Among 10 crystals that contain osmium, the one with a maximum zone-centre phonon frequency without LO shift of 372 cm⁻¹, within 9 cm⁻¹, is sought. The maximum zone-centre phonon frequency without LO shift is calculated with MACE-MPA-0 in MACE for one candidate at a time.

Earlier calculations provide the mean nearest-neighbour distance for each candidate. These values are collected below.

```
candidate    structure  mean nearest-neighbour distance (Å)
Li2TaOsS6           R3                               2.3264
MnCoOsSi         F-43m                               2.5139
Li2TaOsSe6          R3                               2.5053
CaCu3Os4O12       Im-3                               2.0230
OsAs2             Pnnm                               2.4498
Ba2AlOsSe6       Fm-3m                               2.7359
OsTeSe          Pmn2_1                               2.5335
HoOs2Ge2        I4/mmm                               2.6179
FeNi6Os           C2/m                               2.5154
Na4OsSN2        P4/mmm                               2.3727
```

For crystals that contain osmium, it is known from earlier results that a larger mean nearest-neighbour distance is mostly accompanied by a lower maximum zone-centre phonon frequency without LO shift. This trend is used to select the next candidate.

The calculation of FeNi6Os is carried out first and gives 247 cm⁻¹.

A smaller mean nearest-neighbour distance is sought in the next candidate because the last result lies below the target. This leads to Na4OsSN2, with 2.3727 Å, which gives 450 cm⁻¹.

A linear estimate from the last two results places the target near a mean nearest-neighbour distance of 2.4275 Å. The closest remaining candidate is OsAs2, at 2.4498 Å, which yields 297 cm⁻¹.

The search was ended at this stage. According to the guiding rule and the values computed so far, a mean nearest-neighbour distance between 2.3727 Å and 2.4498 Å would be required. None of the untried candidates has a mean nearest-neighbour distance in that range. The closest value, 297 cm⁻¹, was obtained for OsAs2.